Which of the crystals of space group R3m has the minimum direct gap we need

This search covers 13 crystals of space group R3m and looks for a minimum direct gap of 2.579 eV within 0.090 eV, using r2SCAN as implemented in VASP 6.6.1 for one candidate after another. The crystal structures were relaxed beforehand with PBE, not with the method used for these values.

The table below lists the mean atomic mass of each candidate, which is already known.

| candidate | mean atomic mass (u) |
|---|---|
| HgPbS2 | 117.98 |
| AlGa6Sb7 | 92.69 |
| AlGa4P5 | 46.07 |
| ScAlO3 | 23.99 |
| ScGaN2 | 35.67 |
| AlIn3P4 | 61.92 |
| Zr2Co2SbP | 75.51 |
| MgZn4O5 | 36.58 |
| Si4Ge | 36.99 |
| MgZn2Cd2O5 | 45.99 |
| Mg2ZnHgTe4 | 103.12 |
| Al5AsP4 | 33.37 |
| ZnS | 48.72 |

Among crystals of space group R3m, a higher mean atomic mass mostly goes with a smaller minimum direct gap, according to earlier results. This tells us where to look first. We start with MgZn2Cd2O5, which gives 0.410 eV. Below target, so we go to ScAlO3, whose mean atomic mass is lower at 23.99 u. Result: 4.909 eV. The linear estimate says a mean atomic mass of about 35.38 u. We pick ScGaN2, whose mean atomic mass of 35.67 u is the closest available, and obtain 2.520 eV. This is close enough: ScGaN2 gives 2.520 eV.